Which of 10 crystals that contain copper gives a formation energy of −1.2853 eV/atom? We accept results within 0.0500 eV/atom. Calculations use SevenNet-l3i5 in SevenNet, one candidate at a time. The table below shows the mean nearest-neighbour distance for each candidate. These values come from earlier calculations.

| candidate | mean nearest-neighbour distance (Å) |
|---|---|
| ScCuS2 (P3m1) | 2.35 |
| CuPO2 (P4mm) | 1.95 |
| GaInCu2O4 (P-3m1) | 1.92 |
| LaTa2CuO7 (I-4m2) | 2.04 |
| NiCuAg2Sn4 (C2/m) | 2.65 |
| CuSO4 (Pmn2_1) | 1.57 |
| Cu5AgSn2 (Amm2) | 2.67 |
| Cu6AsPO8 (P23) | 1.84 |
| Al3CoNiCu (Amm2) | 2.49 |
| NiCu8Ag6Pt (Pm) | 2.61 |

For crystals that contain copper, earlier results link mean nearest-neighbour distance and formation energy. A larger mean nearest-neighbour distance usually means a higher formation energy. The choice follows that link.

Candidate 1 is NiCuAg2Sn4. It gives −0.0583 eV/atom. Too high. We move to a smaller mean nearest-neighbour distance and try LaTa2CuO7 (2.04 Å). The result is −2.6455 eV/atom. A straight line through the last two results puts the target at a mean nearest-neighbour distance of about 2.36 Å. Of the remaining candidates, ScCuS2 comes nearest (2.35 Å). It gives −1.2931 eV/atom. This is the crystal the search was after. It took three runs to find it.